### Which pressure brings Ru2Mo2CN3 (P3m1) to the wanted lattice parameter a

I searched for the pressure at which the lattice parameter a of Ru2Mo2CN3 (P3m1) is 2.82 Å, give or take 0.01 Å, using PET-OMAD-S in UPET. For the setting itself, the options are limited to 0, 4, 8 and 12 GPa.

The run at 8 GPa came first, with 2.84 Å.

With the current value too high, and given that pressure usually shortens the lattice parameters, the sensible next step was 12 GPa. It produced 2.82 Å. With that, the target of 2.82 Å is met within the tolerance, and the search is done.